## Search over share of Zr replaced by Ta for a target transverse speed of sound in ZrC (rock salt)

The aim is to find the share of Zr replaced by Ta that brings the transverse speed of sound of ZrC (rock salt) to 4.28 km/s, within 0.04 km/s. We answer this with PBEsol in the unnamed code. The available settings are limited to 0, 25, 50 and 75 %.

The search begins at 25 %, which gives 4.73 km/s.

This is too high, and a single run does not show which way to go, so we add a run at 75 %. It gives 4.26 km/s.

The search therefore ends after two runs, since the result falls within the tolerance.